The aim is to find which of 12 crystals of space group C2/m has a density of states at the Fermi level of 0.26 states/eV per atom, to within 0.03 states/eV per atom. The density of states at the Fermi level is calculated for one candidate at a time with PBEsol in the unnamed code. The candidates are listed below with their mean atomic mass, which is already known.

| candidate | mean atomic mass (u) |
|---|---|
| Fe3Se4 | 69 |
| Co2Ni3Cu | 60 |
| SnPb3 | 185 |
| Al3Sn | 50 |
| Ti2MnSe2S2 | 53 |
| FeCo2Ni3 | 58 |
| Ti2FeSe2S2 | 53 |
| Co3Se4 | 70 |
| LaZrC4 | 46 |
| Bi7Br3 | 170 |
| SrHfC4 | 52 |
| MgTi2Se2S2 | 49 |

Among crystals of space group C2/m, a higher mean atomic mass has mostly gone with a higher density of states at the Fermi level in earlier results. The search uses this to pick the next candidate. The first calculation, for Bi7Br3, gives a density of states at the Fermi level of 0.50 states/eV per atom. The value is above the target. The next candidate has a lower mean atomic mass: Co3Se4, at 70 u, which gives 0.76 states/eV per atom. The result for Co3Se4 moved away from the target, against the rule of thumb, so the mean atomic mass is not all that counts. As the result is too high, the search moves to a lower mean atomic mass, choosing LaZrC4 (46 u). This gives 0.25 states/eV per atom. This is the crystal that matches 0.26 states/eV per atom, so the search finishes here.